Task: determine the strain along [11-20] under uniaxial stress for which the transverse strain of MgGeN2 (R-3m) equals 0.17 % to within 0.02 %, using PBEsol+D3 calculations in SIESTA. The runs are restricted to -1, -0.5, +0.5 and +1 %, and no other settings are available.

We start at -0.5 % and obtain 0.08 %. The current result is too low. Given that a crystal that is stretched in one direction usually shrinks across it, -1 % is the sensible next choice, and it yields 0.17 %. This is within the tolerance of the target, so the search ends here.